# Finding the biaxial strain in the (001) plane that gives SiGe (Pmm2) a chosen minimum direct gap

Our task is to find the biaxial strain in the (001) plane for which the minimum direct gap of SiGe (Pmm2) comes to 0.442 eV, allowing a deviation of 0.010 eV. The calculations are done with PBE+SOC in GPAW 26.7.0. Before these calculations, the structures had been relaxed with another method, PBE. Keep in mind that the search is limited to the settings 0, +0.8, +1.6 and +2.4 %, because runs can only be carried out at these.

The first run, at 0 %, gives 0.621 eV. With the starting setting at one extreme and its result too high, the remaining options all lay in one direction. Following that direction, +1.6 % was run next and gave 0.437 eV. This result meets the target within the tolerance, so we stopped the search at this point. To reach 0.442 eV exactly, one would need about +1.557 %, as interpolation between the runs shows.